Finding a crystal with a chosen volume per atom among crystals of four elements

The goal is to find which of 12 crystals of four elements has a volume per atom of 21.0 Å³, within 0.6 Å³. The volume per atom is calculated with r2SCAN+rVV10 in VASP 6.6.1, one candidate at a time.

The mean atomic mass does not need to be calculated. The table lists it for every candidate.

| candidate | mean atomic mass (u) |
|---|---|
| WMoTe3Se (P2_1/m) | 123.6 |
| H4CN2O (P-42_1m) | 7.5 |
| Ta3Ge2Pb3C4 (P3m1) | 113.1 |
| La2AlGaO6 (R-3) | 47.1 |
| AgMoP2Se6 (C2) | 74.0 |
| Al2Ga2PN3 (Cm) | 33.3 |
| SnSb2TeSe3 (P1) | 103.8 |
| GaIn3Se3S (P3m1) | 85.4 |
| MgSnTeS (R3m) | 75.7 |
| BaSrTi2O6 (P4/mmm) | 41.7 |
| YScAlN3 (Imm2) | 33.8 |
| SrAl2B2O7 (R32) | 22.9 |

Among crystals of four elements, a higher mean atomic mass mostly goes with a larger volume per atom. This is known from earlier results. It helps us choose the next candidate. The search begins with GaIn3Se3S. Its volume per atom is 27.4 Å³. This is too high. The next choice is La2AlGaO6, which has a lower mean atomic mass of 47.1 u. Its result is 11.3 Å³. Following a linear estimate, the target should lie at a mean atomic mass of about 70.2 u. No remaining crystal is closer to this than AgMoP2Se6, at 74.0 u. Its result is 23.9 Å³. After three runs, no matching crystal was found. The search rule and the earlier results set the expected mean atomic mass between 47.1 u and 74.0 u. However, no untried candidate has a mean atomic mass in this interval. The nearest result belongs to AgMoP2Se6, with a value of 23.9 Å³.